We look among 14 crystals of three elements for one with an effective electron mass of 0.738 mₑ, within 0.040 mₑ. Each candidate is calculated separately with r2SCAN in VASP. Before the calculations, all structures were relaxed with a different method, PBEsol.

Before starting, it helps to collect what earlier calculations tell us about the band gap of each candidate:

| candidate | structure | band gap (eV) |
|---|---|---|
| LaScO3 | Pnma | 4.567 |
| CdCN2 | I-42d | 2.868 |
| MgZn5O6 | R3 | 1.652 |
| Li3PO4 | I4/mmm | 3.204 |
| AlBN2 | R3m | 3.705 |
| Al3P2N | P3m1 | 0.501 |
| InBN2 | R-3m | 0.772 |
| SiGeO4 | I4_1/amd | 2.858 |
| Ti3GeO8 | P2/m | 2.023 |
| LiNbO2 | P6_3/mmc | 1.819 |
| YAuTe2 | P3m1 | 0.363 |
| Al3GaO6 | R3 | 5.652 |
| YAlN2 | P-4m2 | 1.297 |
| Mg3CdO4 | Cm | 1.925 |

Among crystals of three elements, a larger band gap has so far mostly gone with a larger effective electron mass. This guides the choice of the next candidate.

For Ti3GeO8, the first crystal we calculate, the effective electron mass is 0.814 mₑ. The value exceeds the target. Next is LiNbO2, with a smaller band gap, namely 1.819 eV. The calculation gives 1.583 mₑ. The result for LiNbO2 moved away from the target, against the rule of thumb. So the band gap is not all that counts, and we continue the search. Since the value is too high, Al3P2N is chosen for its smaller band gap of 0.501 eV. Its result is 0.210 mₑ. The linear estimate through the last two points is a band gap of about 1.008 eV. We calculate InBN2, whose band gap of 0.772 eV is closest, and get 0.718 mₑ. The answer is InBN2: its result, 0.718 mₑ, meets the target. In total, four runs were needed.